Goal: a net spin moment per atom of 0.17 μB, within 0.03 μB, among 12 crystals that contain lanthanum. Candidates are calculated singly with PBEsol in Quantum ESPRESSO 7.5. The density of states near the Fermi level of every candidate is already known from earlier calculations. The table lists these values.

| candidate | DOS within 0.2 eV of the Fermi level (states/eV per atom) |
|---|---|
| NaLaRu2O6 (Imm2) | 0.7 |
| La2VAlO6 (P4/mmm) | 0.2 |
| LaCoCuGe2 (I-4m2) | 0.7 |
| La2ScRuO6 (Fm-3m) | 0.3 |
| SrLaFe2O6 (P4/mmm) | 0.3 |
| Li3LaMn2 (P6/mmm) | 0.9 |
| SrLaTiFeO6 (F-43m) | 0.4 |
| La2YTiO6 (P3m1) | 0.2 |
| LaMn2Ge2 (I4/mmm) | 0.7 |
| La2VPtO6 (P4/mmm) | 0.5 |
| La2AlRuO6 (R-3) | 0.4 |
| LaFeS3 (cubic perovskite) | 0.7 |

Guide for the search: in earlier results for crystals that contain lanthanum, a higher density of states near the Fermi level mostly came with a larger net spin moment per atom.

First comes NaLaRu2O6, whose net spin moment per atom is 0.27 μB.

Too high, so we move to a lower density of states near the Fermi level. For SrLaTiFeO6, with 0.4 states/eV per atom, the result is 0.10 μB.

A straight line through the last two points reaches the target at a density of states near the Fermi level near 0.5 states/eV per atom. Closest among the rest is La2VPtO6, with 0.5 states/eV per atom, giving 0.19 μB.

Its value matches the target of 0.17 μB within the tolerance, so this is the crystal we were looking for.